The question is which of 11 crystals of three elements has a formation energy of -0.63 eV/atom, within 0.10 eV/atom. The formation energy is calculated for one candidate at a time with RPBE in SIESTA.

The mean nearest-neighbour distance of every candidate is known from earlier calculations. It is listed below.

| candidate | structure | mean nearest-neighbour distance (Å) |
|---|---|---|
| ZrHfO4 | P2_1/c | 2.113 |
| LiTaO3 | R3c | 1.965 |
| TiMoN2 | P6_3/mmc | 2.170 |
| ZrNiGe2 | Pmn2_1 | 2.543 |
| Ba2Cl2O | Cmmm | 2.905 |
| Mg3In3Ge2 | Pm | 2.938 |
| YFeSi | P4/nmm | 2.540 |
| ZrW2Mo | P2/m | 2.782 |
| Zr3Ti2Si3 | P6_3/mcm | 2.722 |
| ZrTi7N4 | Amm2 | 2.097 |
| La2CdRh2 | P4/mbm | 2.962 |

Earlier results for crystals of three elements show a trend. Those with a larger mean nearest-neighbour distance mostly have a higher formation energy. This guides the choice of candidate.

Candidate one is Ba2Cl2O. The calculated value is -2.59 eV/atom. The value is too low. The search moves to a larger mean nearest-neighbour distance. For La2CdRh2, with 2.962 Å, the result is -0.64 eV/atom. This crystal meets the target of -0.63 eV/atom. The search ends here.